For MoO3 (P2_1/m), the biaxial strain in the (001) plane is sought at which the minimum direct gap comes to 3.98 eV (within 0.01 eV). The runs use HSE06 in Quantum ESPRESSO. Relaxation of the structures was done first, with r2SCAN+rVV10. Runs are possible only at the following settings: -1.5, -1, -0.5 and 0 %.

The search starts at 0 %, which gives 4.13 eV.

With the first run at the edge of the range already too high, the remaining candidates all lie on one side. The next is -1 %, with 3.97 eV.

The result is close enough to 3.98 eV, and the search is complete after two runs.

By interpolation, the setting for exactly 3.98 eV is about -0.938 %.